## Picking a crystal by its longitudinal speed of sound from crystals that contain antimony

The goal is a longitudinal speed of sound of 4.2 km/s, to within 0.1 km/s, among 10 crystals that contain antimony. Candidates are calculated one after another with GFN1-xTB in tblite. Table: mean nearest-neighbour distance of each candidate, from earlier calculations.

<table>
<tr><th>candidate</th><th>mean nearest-neighbour distance (Å)</th></tr>
<tr><td>B4SbAsP2 (Cm)</td><td>2.01</td></tr>
<tr><td>B4SbAsP2 (Pmm2)</td><td>2.03</td></tr>
<tr><td>Ga4SbAsP2 (Pmm2)</td><td>2.48</td></tr>
<tr><td>Ga4SbAs2P (Amm2)</td><td>2.48</td></tr>
<tr><td>Al4SbAsP2 (Pmm2)</td><td>2.40</td></tr>
<tr><td>Ga4SbAs2P (Pmm2)</td><td>2.49</td></tr>
<tr><td>Al2Ga2SbAs3 (Pmm2)</td><td>2.45</td></tr>
<tr><td>Ga4SbAs3 (Pmm2)</td><td>2.52</td></tr>
<tr><td>B6SbAsP4 (C222)</td><td>2.01</td></tr>
<tr><td>Al4SbAsP2 (I-4)</td><td>2.39</td></tr>
</table>

Guide for the choice: in earlier results for crystals that contain antimony, the longitudinal speed of sound was mostly lower where the mean nearest-neighbour distance was larger. The first candidate is B6SbAsP4, with a longitudinal speed of sound of 8.7 km/s. The result is above the target. We move to a larger mean nearest-neighbour distance and take Ga4SbAs3 (2.52 Å), which gives 4.2 km/s. This is the crystal that was looked for. Total: two runs.